# Setting the volume per atom of KHgSb (P6_3/mmc) by adjusting the strain along [1-100] under uniaxial stress

Using PBEsol in Quantum ESPRESSO, we look for the strain along [1-100] under uniaxial stress that brings the volume per atom of KHgSb (P6_3/mmc) to 33.637 Å³, within 0.020 Å³. The set of possible runs is fixed: -4.5, -3, -1.5 and 0 %.

At 0 %, the first value obtained is 33.736 Å³. As stretching a crystal usually gives it more volume, and the result so far is too high, −1.5 % is tried next. It yields 33.648 Å³. The result lies within the tolerance, which ends the search after two runs.